### Finding the strain along [010] under uniaxial stress that gives W3Si5Ge (Cm) the wanted density

The question here is at which strain along [010] under uniaxial stress the density of W3Si5Ge (Cm) reaches 10.44 g/cm³, within 0.02 g/cm³. I answer it with calculations using PBEsol in GPAW. The calculations can be set up at -1.5, 0, +1.5 and +3 %, and at no other settings.

First run: at 0 %, the value is 10.32 g/cm³.

The value so far is too low. Since stretching a crystal usually lowers its density, the next run moves to -1.5 %, which gives 10.43 g/cm³. With this result inside the tolerance, the search is complete after two runs.